# The pressure at which MgZn2O3 (P6_3mc) reaches a set density

The density of MgZn2O3 (P6_3mc) depends on the pressure. The aim is a value of 5.142 g/cm³, within 0.020 g/cm³. The runs use rSCAN in GPAW. Calculations are available only at 0, 3, 6 and 12 GPa.

The starting point is 0 GPa. There the value is 4.776 g/cm³.

A result that is too low calls for a change of setting. The change is chosen because pressure raises the density. 6 GPa is taken next. It yields 4.963 g/cm³.

A linear estimate gives about 11.7 GPa. The run is made at 12 GPa, as close as the settings allow. The result is 5.132 g/cm³.

The tolerance is met. The search took three runs in total.

The table below lists all runs described above, in the order in which they were made.

\begin{tabular}{lr}
\hline
pressure (GPa) & density (g/cm³) \\
\hline
0 & 4.776 \\
6 & 4.963 \\
12 & 5.132 \\
\hline
\end{tabular}